The target is a Debye temperature of 288 K, within 10 K, among 12 crystals of two elements. We evaluate the candidates singly with PBE in VASP 6.6.1. Earlier calculations give the mean nearest-neighbour distance of each candidate, as the table lists.

```
candidate           mean nearest-neighbour distance (Å)
NbW2 (Fmmm)                                       2.750
InCu3 (Cu3Au type)                                2.734
Ni3Pt (Cu3Au type)                                2.584
FeCu3 (P4/mmm)                                    2.542
TaW (Imma)                                        2.773
HfAl3 (I4/mmm)                                    2.826
WO3 (ReO3 type)                                   1.917
Si3Ge (P-4m2)                                     2.386
TaMo2 (Fmmm)                                      2.727
MoH2 (fluorite)                                   1.910
PtPb (NiAs type)                                  2.828
TiO2 (I4_1/amd)                                   1.948
```

Earlier results for crystals of two elements show that those with a larger mean nearest-neighbour distance mostly have a lower Debye temperature. This guides the choice of candidates. NbW2 comes first and gives 349 K. The result exceeds the target. We therefore pick PtPb, whose mean nearest-neighbour distance is larger at 2.828 Å, and obtain 167 K. From a linear estimate, the target lies at a mean nearest-neighbour distance of about 2.776 Å. Among the candidates left, TaW is closest with 2.773 Å, giving 292 K. This crystal is the one the search looks for, so it ends here.